# Tuning the maximum zone-centre phonon frequency without LO shift of GaAs (zinc blende) by strain along [111] under uniaxial stress

At which strain along [111] under uniaxial stress does the maximum zone-centre phonon frequency without LO shift of GaAs (zinc blende) reach 268.60 cm⁻¹, within 0.80 cm⁻¹? Calculations with PBE in VASP answer this. Runs are available only at -4.5, -3, -1.5 and 0 %.

The search starts at 0 %, which gives 252.38 cm⁻¹. With the extreme setting, the first result was too low. The search therefore continued on the one remaining side with -1.5 %, which gave 258.76 cm⁻¹. A linear estimate points to roughly -3.8 %, so the next run is at the nearest setting, -4.5 %. It gives 268.72 cm⁻¹. The value is close enough to the target, so no further run is needed. The search took three runs.

The table below lists all runs described above, in the order in which they were made.

| strain (%) | max. phonon at Γ, no LO shift (cm⁻¹) |
|---|---|
| 0 | 252.38 |
| -1.5 | 258.76 |
| -4.5 | 268.72 |